## Finding a crystal with the wanted band gap among crystals of four elements

We look for a crystal with a band gap of 4.442 eV, give or take 0.200 eV, among 9 crystals of four elements. The band gap is computed for one candidate after another, with G0W0@HSE06 in VASP. All calculations start from structures relaxed with HSE06.

The following table gives the known mean atomic mass of each candidate.

```
candidate    structure  mean atomic mass (u)
NaLiCO3       P6_3/mmc                  15.0
Li6SiSn2F18         P3                  24.0
Mg2SiPbP4          I-4                  51.0
Ca2Ti2SO5         Fmm2                  28.8
Ba2BiSbO6          R-3                  70.1
In2Ag2TeSe3         C2                 101.2
Y2ScAlO6          C2/m                  34.6
LaY2Al3O9           Cm                  36.1
Ba2TaBiO6         C2/m                  76.1
```

For crystals of four elements, earlier calculations suggest that the mean atomic mass and the band gap tend to move in opposite directions: a higher mean atomic mass mostly means a smaller band gap. That guides which candidate to try. Our first calculation is for Mg2SiPbP4 and gives 1.869 eV. Below the target. Li6SiSn2F18 has a lower mean atomic mass, 24.0 u, and gives 11.272 eV. From a straight line through the last two results, the target lies at a mean atomic mass of about 43.6 u. The best match left is LaY2Al3O9, with 36.1 u, and it gives 4.396 eV. That matches the target of 4.442 eV, and the search ends after three runs.